**The Young's modulus of GaAs (zinc blende) as a function of pressure: locating a target value**

At what pressure does the Young's modulus of GaAs (zinc blende) reach 97.5 GPa, to within 0.5 GPa? We answer this with PET-OMAD-S calculations in UPET. Since calculations could be done at 0, 2, 4 and 8 GPa only, the question must be answered among these values.

Starting at 0 GPa, we find 94.2 GPa. Too low at the outermost setting: the remaining candidates all lie on one side. Moving to 4 GPa, we obtain 100.3 GPa. Fitting a straight line to the last two runs puts the target at about 2.2 GPa. We take 2 GPa, as close as we can get, and find 97.4 GPa. That is close enough to 97.5 GPa, and the search stops after three runs.